# Screening films with (010) faces for a target minimum direct gap

This brief records a search among 14 films with (010) faces for a minimum direct gap of 2.3 eV (tolerance 0.1 eV). Each candidate is calculated in turn with VASP 6.6.1 at the PBEsol level. For each candidate, the mean nearest-neighbour distance has already been calculated. These values are as follows.

```
candidate	crystal structure	film	mean nearest-neighbour distance (Å)
Si2N2O(010)	Cmc2_1	5.5 Å	1.6361
BaSbBr(010)	Fdd2	5.1 Å	2.9073
Ge2BiSbTe5(010)	Cm	12.1 Å	2.8086
Al2GaIn2P5(010)	Cm	6.0 Å	2.3755
TaInO4(010)	P2/c	11.6 Å	1.9539
CsGaSe3(010)	P2_1/c	6.4 Å	2.6197
AlGa2N3(010)	Imm2	18.9 Å	1.8958
Cs2Te(010)	Pnma	8.6 Å	3.6061
MgCd2HgSe4(010)	Cm	4.3 Å	2.5446
TiO2(010)	Pbca	13.8 Å	1.8670
ZrS2(010)	P2_1/c	9.5 Å	2.4526
GaIn4AsP4(010)	Cm	8.2 Å	2.4640
Ga3InAs2P2(010)	Cm	8.0 Å	2.3850
TaAlO4(010)	Pbcn	5.6 Å	1.8022
```

Previous calculations on films with (010) faces show that a smaller minimum direct gap is mostly found together with a larger mean nearest-neighbour distance. The next candidate is chosen with this in mind.

TaAlO4(010) is calculated first. Its minimum direct gap is 4.4 eV. The last value being too high, Ge2BiSbTe5(010) follows, with a larger mean nearest-neighbour distance of 2.8086 Å. It returns 0.5 eV. Drawing a straight line through the last two points gives a mean nearest-neighbour distance of approximately 2.3441 Å. Among the candidates not yet calculated, Al2GaIn2P5(010) (2.3755 Å) is nearest, and it gives 0.8 eV. The result is too low, so a crystal with a smaller mean nearest-neighbour distance is taken next: TiO2(010), with a mean nearest-neighbour distance of 1.8670 Å. It gives 2.3 eV. With this result inside the tolerance, the crystal is identified and the search stops.